We look for the share of Ti replaced by Hf that brings the maximum zone-centre vibration frequency of Ti3VO8 (C2/m) to 770.2 cm⁻¹ (tolerance 0.9 cm⁻¹), calculating with SevenNet-l3i5 in SevenNet. Keep in mind that runs are restricted to 0, 33.3, 66.7 and 100 %.

Run one is at 66.7 % and yields 765.7 cm⁻¹. The value is below the target. To see which way the setting acts, we try 0 % and get 753.0 cm⁻¹.

A straight line through the last two runs reaches the target at about 90 %. The nearest available setting is 100 %, which gives 770.0 cm⁻¹. The search ends at 100 %, where 770.0 cm⁻¹ is close enough to 770.2 cm⁻¹.